Calculations with PBEsol in Quantum ESPRESSO are used to find which of 11 sheets that contain lead reaches an ionisation energy of 6.282 eV, within 0.100 eV. We go through the candidates one by one.

Earlier calculations provide a useful starting point. The table lists the band gap of every candidate.

| candidate | band gap (eV) |
|---|---|
| GePb3I8 | 2.2 |
| PbTe | 1.1 |
| PbBr2 | 2.7 |
| CdPb5O6 | 2.3 |
| SnPb3I8 | 2.1 |
| PbCl2 | 2.9 |
| PbSO4 | 3.9 |
| Pb3SO6 | 2.7 |
| GeSnPb6I16 | 2.0 |
| PbI2 | 2.5 |
| Sc2Pb2S5 | 0.5 |

For sheets that contain lead, earlier results suggest a pattern. Where the band gap is larger, the ionisation energy is mostly higher as well. We let this guide the search. First in line is PbTe. The calculated ionisation energy is 4.482 eV. Too low. To bring the value up, we move to a larger band gap. The next candidate is PbCl2 with 2.9 eV, and it gives 7.241 eV. Following the straight line through the last two results leads to a band gap near 2.3 eV. The best match left is CdPb5O6, at 2.3 eV. Its value is 4.587 eV. The result falls short of the target. So we look for a larger band gap and take PbBr2, with 2.7 eV. Its result is 6.927 eV. Too high. To bring the value down, we move to a smaller band gap. The next candidate is PbI2 with 2.5 eV, and it gives 6.306 eV. This crystal meets the target of 6.282 eV. The search took five runs.